Finding the biaxial strain in the (010) plane at which Zn4Cd2SnPbTe8 (Pm) reaches a wanted density

We look for the biaxial strain in the (010) plane at which Zn4Cd2SnPbTe8 (Pm) has a density of 5.991 g/cm³ (to within 0.020 g/cm³), using PET-MAD-S 1.6 in UPET. Runs can be performed at -2.4, -1.2, 0, +1.2 and +2.4 %, but not at any intermediate setting.

Starting at 0 %, we obtain 5.802 g/cm³. So far the value is too low. We know that stretching a crystal usually lowers its density, so the search continues with -1.2 % and obtains 5.893 g/cm³.

The last two runs suggest, on a straight line, a setting of about -2.5 %. We use -2.4 % and get 5.980 g/cm³. This is within the tolerance, so the search ends here after three runs.

The table below lists all runs described above, in the order in which they were made.

| strain (%) | density (g/cm³) |
|---|---|
| 0 | 5.802 |
| -1.2 | 5.893 |
| -2.4 | 5.980 |